The question here is at which biaxial strain in the (001) plane the minimum direct gap of TiO2 (P2_1/c) reaches 2.31 eV, within 0.01 eV. Calculations with PBEsol in VASP answer it. Keep in mind that we can only run the calculations at -1.6, -0.8, 0, +0.8 and +1.6 %, so the answer has to be one of those settings.

I started at 0 %, which gives 2.26 eV. Too low so far. To see which way the value moves, a second run was made at +0.8 %, with the result 2.24 eV. A linear estimate from the last two runs suggests -2.00 %. I ran the nearest available setting, -1.6 %, and got 2.31 eV. This is close enough to the target of 2.31 eV, and the search ends after three runs.